Among 14 crystals that contain gallium, which one reaches an effective hole mass of 0.4 mₑ within 0.1 mₑ? PBEsol calculations in VASP 6.6.1 test one candidate at a time.

From earlier calculations, the candidates have the following values of minimum direct gap:

```
candidate,structure,minimum direct gap (eV)
YGa2InO6,R32,1.971
Sc2Al3Ga3N8,Pm,2.827
ScGaO3,R3m,2.060
LaGa2BiO6,P-3m1,2.636
YGa5N6,Cm,1.783
AlGa2SbAs2,Cm,0.520
Al2GaN3,Cmc2_1,3.366
AlGaB3N5,R3m,3.318
Al6GaP7,I-4m2,1.481
AlGa2SbP2,I-4m2,0.469
Ga3AsP2,P3m1,1.187
GaInSeS,Pmn2_1,1.284
AlGaTlP3,P3m1,0.508
AlGa4Sb5,I-4,0.294
```

The search is guided by a trend seen in earlier results for crystals that contain gallium: where the minimum direct gap is larger, the effective hole mass is mostly larger as well. The calculation for Sc2Al3Ga3N8 comes first and yields 0.7 mₑ. To lower the result, a crystal with a smaller minimum direct gap is taken: ScGaO3 (2.060 eV). Its result is 0.6 mₑ. A straight line through the two latest results gives about 0.526 eV for the minimum direct gap. The nearest candidate left, AlGa2SbAs2 at 0.520 eV, gives 0.1 mₑ. A linear estimate from the last two results points to a minimum direct gap of about 1.444 eV. The closest remaining candidate is Al6GaP7, at 1.481 eV, which gives 0.3 mₑ. This is the crystal that was looked for, and the search stops here.